Which pressure brings the lattice parameter a of K2SiF6 (Fm-3m) to 7.8212 Å, within 0.0300 Å? The answer is sought with PBEsol in VASP. Calculations are available only at the following settings: 0, 3, 6, 9 and 12 GPa.

Starting at 9 GPa, the run gives 7.5091 Å.

The value so far is too low. Since pressure usually shortens the lattice parameters, the next run moves to 6 GPa, which gives 7.6348 Å.

The direction was right, the step too small. A run at 3 GPa, further on, gives 7.8050 Å.

The search is complete, since the result now meets the target of 7.8212 Å within the tolerance. It used three runs.